We search 11 crystals of three elements for one with a minimum direct gap of 1.410 eV within 0.090 eV, calculating minimum direct gap with WC in GPAW for one candidate at a time. All structures had been relaxed with r2SCAN prior to these calculations. Prior values of mean atomic mass for every candidate are given in the table below.

```
candidate         mean atomic mass (u)
Sc2H2C (I-4m2)                   20.79
PbZrO3 (Amm2)                    69.28
LaCuTe2 (R-3m)                  114.41
HfSi2N4 (P2_1/m)                 41.53
MgBrF (P6_3/mmc)                 41.07
CsPbI3 (P4/mbm)                 144.16
Si2SnN4 (P2_1/m)                 32.99
Al2InSb3 (I-4m2)                 89.01
Ga5AsP4 (Cm)                     54.74
Sc5AlN6 (R32)                    27.98
Pb4Te3S (C2/m)                  155.46
```

For crystals of three elements, a smaller minimum direct gap is mostly found together with a higher mean atomic mass, according to earlier results. Candidates are chosen accordingly. The search starts with HfSi2N4: 2.308 eV. This is above the target, so the next candidate has a higher mean atomic mass: PbZrO3, with a mean atomic mass of 69.28 u. It gives 2.801 eV. The value for PbZrO3 does not follow the expected dependence on mean atomic mass. The search proceeds with the remaining candidates. The next candidate, CsPbI3, has a higher mean atomic mass of 144.16 u, chosen because the last result was too high. Its result is 1.384 eV. This crystal meets the criterion. The search ends after three runs.